The lattice parameter c of NiRuSi4 (R-3m) depends on the pressure. Using MACE-MPA-0 in MACE, we search for the setting that brings it to 19.19 Å, within 0.01 Å. Runs are available at 0, 2.5, 5 and 7.5 GPa and at no other settings.

At 0 GPa, the calculation yields 19.32 Å.

The value obtained so far is too high. Since pressure usually shortens the lattice parameters, the next run uses 2.5 GPa, which gives 19.27 Å.

According to a straight line through the last two points, the target lies at roughly 6.5 GPa. At 7.5 GPa, the nearest available setting, the value is 19.19 Å.

This result lies within the tolerance of the target, and the search ends here.